The biaxial strain in the (11-20) plane required for the band gap of Al5GaN6 (P31m) to reach 3.699 eV, within a tolerance of 0.020 eV, is located by a series of RPBE+D3 runs in GPAW 26.7.0. Prior to these calculations, all structures were relaxed with PBE. Only the settings -2, -1, 0, +1 and +2 % were accessible to the calculations.

At 0 %, a value of 3.671 eV is obtained. A value below the target is obtained, so a second point is required to establish the trend. At −2 %, 3.810 eV results.

A setting between −2 % and 0 %, where the target is bracketed, is tried next: at −1 %, 3.746 eV is obtained. No setting meets the tolerance. The neighbouring settings −1 % and 0 % give results either side of the target of 3.699 eV, but neither lies close enough. The nearer is 0 %, with 3.671 eV, and a straight line between the two results reaches 3.699 eV at about −0.4 %.